Searching films with (11-20) faces that contain tin for a chosen electron affinity

Among 9 films with (11-20) faces that contain tin, we search for one whose electron affinity equals 3.27 eV to within 0.03 eV. Each candidate is calculated in turn with PBEsol in GPAW.

As a starting point, the following table gives the band gap of each candidate, taken from earlier calculations.

| candidate | crystal structure | film | band gap (eV) |
|---|---|---|---|
| CdSnPbTe3(11-20) | P3m1 | 4.4 Å | 0.797 |
| SiGeSn(11-20) | P3m1 | 8.3 Å, H-capped | 0.994 |
| SnC(11-20) | wurtzite | 3.6 Å, H-capped | 3.651 |
| GeSnTeSe(11-20) | R3m | 4.2 Å | 0.768 |
| Ge5Sn(11-20) | P3m1 | 8.2 Å, H-capped | 0.777 |
| GeSnPbC(11-20) | P3m1 | 4.0 Å | 0.437 |
| SnPbTeSe(11-20) | R3m | 6.6 Å | 0.330 |
| GeSnPb3C3(11-20) | P3m1 | 7.9 Å | 0.370 |
| SnPbSe2(11-20) | R-3m | 4.3 Å | 1.203 |

Earlier results for films with (11-20) faces that contain tin show that those with a larger band gap mostly have a smaller electron affinity. This trend guides the choice among the candidates. The first candidate is CdSnPbTe3(11-20), and its electron affinity comes out as 4.11 eV. This is too high, so a crystal with a larger band gap is chosen next: SnPbSe2(11-20), with a band gap of 1.203 eV. It gives 3.48 eV. Since the value is too high, we move to a crystal with a larger band gap, namely SnC(11-20) at 3.651 eV. Its result is 1.80 eV. Taken together, the results so far and the rule that guided the search place the wanted crystal at a band gap between 1.203 eV and 3.651 eV. None of the untried candidates falls in that range, so the search ends here without a match. The closest result came from SnPbSe2(11-20), with 3.48 eV.